### Finding the pressure that gives Ga2B3As2N3 (Cm) a target minimum direct gap

Which pressure brings the minimum direct gap of Ga2B3As2N3 (Cm) to 1.063 eV, within 0.010 eV? PBE calculations in VASP give the answer. We can run at 0, 2, 4 and 6 GPa only.

At 0 GPa, the first run gives 0.916 eV. The opening run took the outermost setting and fell short of the target. This leaves a single direction open. Moving to 2 GPa gives 0.979 eV. A straight line through the two latest runs hits the target at about 4.7 GPa. At 4 GPa, the nearest available setting, the result is 1.038 eV. Moving further in the same direction, to 6 GPa, gives 1.093 eV. The search ends without a match. Of 4 GPa and 6 GPa, whose results enclose the target 1.063 eV, 4 GPa is closer with 1.038 eV, but still outside tolerance. A linear estimate places the target at about 4.9 GPa.

All runs described above, in the order they were made:

```
pressure (GPa)  minimum direct gap (eV)
0                                 0.916
2                                 0.979
4                                 1.038
6                                 1.093
```